The biaxial strain in the (0001) plane at which the minimum direct gap of Ga2InP3 (P3m1) reaches 0.927 eV, within 0.005 eV, is sought by calculations with PBEsol in VASP 6.6.1. No settings other than 0, +0.5, +1 and +1.5 % were considered in the runs.

Starting at 0 %, a value of 0.938 eV is obtained. A value that is too high was obtained in the first run, which used the extreme setting. Only one side is therefore left, and +1 % is run next, giving 0.881 eV.

The target is enclosed by the runs at 0 % and +1 %. The setting +0.5 %, between them, is therefore tried, giving 0.911 eV. The search ends without a match. Between the adjacent settings 0 % and +0.5 % the target of 0.927 eV is crossed, but both results are outside the tolerance. The nearest is 0 % with 0.938 eV, and interpolation suggests about +0.20 %.